The aim of this search is to find the share of Si replaced by C at which the lattice parameter c of Si (P4_32_12) reaches 4.63 Å, within 0.09 Å. Each setting is checked by a calculation with PET-MAD-S 1.6 in UPET. The available settings are 0, 33.3, 58.3, 75 and 100 %, and runs at any other setting are not possible.

Starting at 75 %, the workflow obtains 4.88 Å. This is too high, and a single run does not show which way the setting should move, so a second run follows at 58.3 %. It gives 5.12 Å. Drawing a straight line through the two most recent results puts the target near 92 %, so the next run uses the closest available setting, 100 %, and obtains 4.65 Å. With this, the target of 4.63 Å is met within the tolerance, and no further runs are needed.

The table below lists every run described above, in the order in which it was made.

```
share replaced (%)  c (Å)
75                   4.88
58.3                 5.12
100                  4.65
```